# Screening crystals that contain boron for a target density

This brief records a search among 13 crystals that contain boron for a density of 3.366 g/cm³ (tolerance 0.100 g/cm³). Each candidate is calculated in turn with VASP 6.6.1 at the MS2 level. The table below gives the known mean atomic mass for every candidate.

```
candidate         mean atomic mass (u)
La3AlB (Pm-3m)                   90.90
AlBAs2 (R3m)                     46.91
B6As (R-3m)                      19.97
K2InBO4 (F-43m)                  33.48
Sc3TlB (Pm-3m)                   70.01
AlBP2 (R3m)                      24.93
Cr3B4 (Immm)                     28.46
BP (zinc blende)                 20.89
AlBN2 (R3m)                      16.45
Sc3PbB (Pm-3m)                   70.58
Sc3InB (Pm-3m)                   52.10
InBP2 (P-4m2)                    46.89
GaBPN (Pmn2_1)                   31.38
```

The selection is guided by a trend seen in earlier results for crystals that contain boron: those with a higher mean atomic mass tend to have a higher density.

For the first candidate, AlBAs2, the density comes out as 4.287 g/cm³. The value lies above the target. Moving to a lower mean atomic mass, the next choice is Cr3B4 (mean atomic mass: 28.46 u), with the result 6.055 g/cm³. Cr3B4 does not follow the expected trend: its result lies further from the target. This shows that mean atomic mass is not all that counts. The search continues. Being too high, the last result points to a lower mean atomic mass. B6As, with 19.97 u, is calculated next and gives 3.621 g/cm³. The result is too high, so a crystal with a lower mean atomic mass is taken next: AlBN2, with a mean atomic mass of 16.45 u. It gives 3.348 g/cm³. With this result inside the tolerance, the crystal is identified and the search stops.